**Finding a target minimum direct gap among crystals that contain silicon**

In this part I wanted to find out which of 14 crystals that contain silicon has a minimum direct gap of 2.647 eV, within 0.300 eV. I calculated the minimum direct gap for one candidate at a time with HSE06 in Quantum ESPRESSO 7.5. All structures were taken from an earlier relaxation with PBEsol. Since the mean atomic mass was already available for all candidates, I collected it in this table.

| candidate | structure | mean atomic mass (u) |
|---|---|---|
| ZnAu2SiS4 | I-4 | 76.96 |
| Mg2Si | antifluorite | 25.56 |
| KAlSi | half-Heusler | 31.39 |
| TiSiO4 | Cmmm | 23.32 |
| Li2CdSiS4 | I-42m | 35.33 |
| TiSiO4 | F-43m | 23.32 |
| Na2CdSiS4 | I-42m | 39.34 |
| TiSiC2 | P6_3mc | 24.99 |
| SiO2 | P3_221 | 20.03 |
| SiC | zinc blende | 20.05 |
| MgSiO3 | R-3 | 20.08 |
| SiO2 | I-42d | 20.03 |
| SiC | wurtzite | 20.05 |
| SiO2 | fluorite | 20.03 |

Earlier results for crystals that contain silicon show that those with a higher mean atomic mass mostly have a smaller minimum direct gap. I used this to guide my choice.

I started with SiO2 (fluorite), which gave 3.589 eV. Since the result was above the target, I moved to a higher mean atomic mass and tried Mg2Si (25.56 u), which gave 2.625 eV. This crystal is the one I was looking for, so the search ended there.